The question is at which biaxial strain in the (001) plane the density of states near the Fermi level of MnN (I4/mmm) reaches 0.512 states/eV per atom, within 0.004 states/eV per atom. Calculations with PBEsol in the unnamed plane-wave code answer it. Each run must use one of the settings -1, 0, +1 and +2 %.

At 0 % the result is 0.541 states/eV per atom. The value is too high. One run gives no direction. The second run, at -1 %, yields 0.577 states/eV per atom. A straight line through the two latest points reaches the target at roughly +0.8 %. The setting +1 % comes closest. The run there gives 0.514 states/eV per atom. The result matches the target of 0.512 states/eV per atom within the tolerance. The search stops after three runs.